This search looks for a formation energy of -2.8937 eV/atom, within 0.0900 eV/atom, among 9 crystals that contain hafnium, calculating one candidate at a time with PBEsol in VASP.

The table lists the volume per atom for each candidate, taken from earlier calculations.

```
candidate,volume per atom (Å³)
HfTiTa2O8 (I4/mmm),10.06
HfTiN2F2 (P-4m2),10.47
HfTi5Ga4 (P4/m),16.32
HfTaNbN3 (I4mm),10.80
HfSiGeSnS8 (P2),19.51
Hf4Zn3SnO12 (Im-3),11.76
ZrHfTiN3 (Imm2),10.90
HfRhSi (P-62m),15.35
BaZrHfPbO6 (I-4),14.16
```

For crystals that contain hafnium, earlier results show volume per atom and formation energy mostly rising together. A larger volume per atom therefore points to a higher formation energy.

For ZrHfTiN3, the first candidate, the formation energy comes out as -1.9352 eV/atom.

A smaller volume per atom should lower the result, so HfTiTa2O8 (10.06 Å³) follows and gives -2.9089 eV/atom.

This crystal fits the target, and no further candidates are needed.